The question was at which biaxial strain in its plane the maximum zone-centre phonon frequency without LO shift of MoSe2 (single layer) would reach 298.43 cm⁻¹, within 0.70 cm⁻¹, and we answered it with GFN1-xTB calculations in tblite 0.8.0. Only the settings -2, -1, 0, +1 and +2 % are admissible for the calculations.

Our first try was at -1 %, which came out at 305.93 cm⁻¹. That was too high, and from one run we could not tell which way to move, so we ran a second one at 0 %. It gave 302.32 cm⁻¹. Going by a straight line through the two latest results, the target sat at roughly +1.1 %. The closest setting on offer was +1 %, which came out at 298.45 cm⁻¹. So we had hit the target within the tolerance and stopped.